The question here is at which biaxial strain in the (11-20) plane the density of CoRh (R-3m) reaches 10.26 g/cm³, within 0.03 g/cm³. We answer it with PW91 calculations in SIESTA 5.4.2. We were able to run the calculations at 0, +1.2, +2.4 and +3.6 %, and at no other settings.

At 0 %, the starting point, the result is 10.43 g/cm³. With the value too high, the choice of the next setting follows from the fact that stretching a crystal usually lowers its density. Accordingly, +2.4 % is tried next, and it yields 10.09 g/cm³. A straight line through the last two runs reaches the target at about +1.2 %. The nearest available setting is +1.2 %, which gives 10.26 g/cm³. The result is close enough to the target of 10.26 g/cm³, and the search stops after three runs.